Which of 12 point defects in crystals that contain caesium has a defect formation energy of 1.7 eV, within 0.2 eV? To find out, the defect formation energy was calculated for one candidate after another with PBEsol in the unnamed plane-wave code. For each of the candidates, the maximum shift of a host atom is known from previous calculations. These values are given below.

```
candidate,crystal structure,defect,max. shift of a host atom (Å)
CsAg2I3,Cmcm,"Cs interstitial, cell of 25 atoms",2.36
Cs2InAgBr3Cl3,Fmm2,"In interstitial, cell of 31 atoms",1.11
CsKAg4IBrCl4,Pm,"H interstitial, cell of 25 atoms",1.90
CsO2,I4/mmm,"C interstitial, −2% biaxial strain in the (001) plane, cell of 25 atoms",1.99
Cs2YAgBr6,Fm-3m,"Cs interstitial, cell of 31 atoms",0.67
CsGeBr3,R3m,"Br vacancy, cell of 34 atoms",0.25
Cs2PtI6,Fm-3m,"Cs vacancy, cell of 35 atoms",0.02
CsCN,Amm2,"C-on-N antisite, cell of 36 atoms",0.11
CsMnSb,P4/nmm,"Mn interstitial, cell of 25 atoms",0.60
CsAs4F13,I-4,"F vacancy (site 2 of 4), cell of 35 atoms",0.20
CsCd4As3,R-3m,"As vacancy (4-fold site), cell of 31 atoms",1.00
Cs3NbO8,I-42m,"Cs vacancy (12-fold site), cell of 47 atoms",0.31
```

Previous results indicate that, for point defects in crystals that contain caesium, those with a larger maximum shift of a host atom tend to have a lower defect formation energy. I used this to select the candidates. The calculation for the C-on-N antisite in CsCN, the first candidate, gives 4.8 eV. Since the result is too high, I moved to the As vacancy in CsCd4As3, whose maximum shift of a host atom is larger at 1.00 Å, and this gives 1.3 eV. The value is below the target, so the next candidate has a smaller maximum shift of a host atom. This is the Cs interstitial in Cs2YAgBr6 (0.67 Å), which gives 1.6 eV. As this falls within the tolerance, this crystal is the one sought, and no further crystals were examined.